Calculations with PBE, performed in GPAW, are used to determine the pressure at which the Fermi velocity of CuAu (P4/mmm) equals 10.95 ×10⁵ m/s to within 0.01 ×10⁵ m/s. Prior to these calculations, all structures were relaxed with r2SCAN. Calculations are available only at the following settings: 0, 5, 10 and 20 GPa.

The initial setting is 5 GPa. This gives 10.99 ×10⁵ m/s.

As the result exceeds the target and its dependence on the setting is not yet known, a second point is taken at 10 GPa, which gives 10.95 ×10⁵ m/s.

The result lies within the tolerance, so the search is concluded.